## Screening crystals that contain palladium for a given volume per atom

The aim is to find, among 10 crystals that contain palladium, one with a volume per atom of 15.77 Å³, within 0.20 Å³. Candidates are calculated one after the other with EAM in LAMMPS.

The mean atomic mass of every candidate is already known and is listed below.

| candidate | structure | mean atomic mass (u) |
|---|---|---|
| CoNi2Pd2 | R3m | 77.8 |
| TaPd | CsCl type | 143.7 |
| Au2Pd | Cmcm | 166.8 |
| Ag2Pd | Immm | 107.4 |
| Fe2Co3Ni2Pd | Pmm2 | 64.0 |
| TiPd3 | Cu3Au type | 91.8 |
| Co3Ni3Pd | R3 | 65.6 |
| Ni12PdPt2 | C2/m | 80.1 |
| FeCoPd2 | Pmmm | 81.9 |
| AuPd | WC type | 151.7 |

Previous results on crystals that contain palladium indicate that the volume per atom is mostly larger when the mean atomic mass is higher. This trend directs the search.

For TaPd, the first candidate, the volume per atom is 17.36 Å³.

This is too high, so the next candidate has a lower mean atomic mass: Ag2Pd, with 107.4 u. It gives 16.10 Å³.

The last two results define a straight line that reaches the target at a mean atomic mass of about 97.9 u. The next candidate, TiPd3 (91.8 u), gives 15.73 Å³.

This crystal is the one sought, and the search stops after three runs.